Electron affinity across sheets that contain boron: looking for a match

I am searching 10 sheets that contain boron for an electron affinity of 3.35 eV, within 0.10 eV, calculating one candidate at a time with HSE06 in VASP. All geometries come from an earlier relaxation with PBEsol.

From earlier calculations I already have the band gap of each candidate:

| candidate | band gap (eV) |
|---|---|
| AlB3N4 | 5.101 |
| BSb | 0.575 |
| BAs | 1.175 |
| AlB2N3 | 4.836 |
| AlBSb2 | 1.328 |
| AlBN2 | 4.518 |
| AlBAs2 | 2.205 |
| Al3BN4 | 4.089 |
| BP | 1.348 |
| AlBP2 | 2.349 |

I go by a trend among sheets that contain boron: a larger band gap usually comes with a smaller electron affinity.

First run: AlB3N4, with an electron affinity of 1.29 eV. To bring the value up I chose AlBAs2, whose band gap of 2.205 eV is smaller. Its result is 3.28 eV. That matches 3.35 eV within tolerance, so I have my crystal.